Here is the search for a formation energy of -0.680 eV/atom, within 0.020 eV/atom, among 12 crystals that contain selenium. Each candidate was calculated in turn with PET-MAD-S 1.6+D3(BJ) in UPET 0.3.1.

The table below collects the mean nearest-neighbour distance of the candidates from earlier calculations.

```
candidate   structure  mean nearest-neighbour distance (Å)
Mo4Te2SeS5         Pm                                 2.46
Ga4In4Se7S         Pm                                 2.50
Sb2SeSI2       P2_1/m                                 2.74
Mg5Se2S3          R3m                                 2.47
Al4TeSeS2        P3m1                                 2.43
Sb2Se3           Pnma                                 2.65
ZrSn3Se8        P-3m1                                 2.70
AlBiTeSe2         R3m                                 2.76
Al8Se7S          P3m1                                 2.43
Hg6Te4SeS        C222                                 2.71
Bi2Te2Se         R-3m                                 3.05
Cd2TeSe          P3m1                                 2.69
```

The guide here was a trend from earlier results for crystals that contain selenium, in which a larger mean nearest-neighbour distance mostly comes with a higher formation energy.

Hg6Te4SeS came first and gave -0.197 eV/atom. That is too high, so the next candidate needed a smaller mean nearest-neighbour distance: Mg5Se2S3, with 2.47 Å. It gave -1.614 eV/atom. Going by a straight line through the last two results, a mean nearest-neighbour distance of about 2.63 Å should hit the target. That made Sb2Se3, with 2.65 Å, the next choice, and it gave -0.288 eV/atom. To bring the value down, I chose Ga4In4Se7S, with a smaller mean nearest-neighbour distance of 2.50 Å, and it gave -0.675 eV/atom. That puts it within the tolerance, so I stopped the search with this crystal.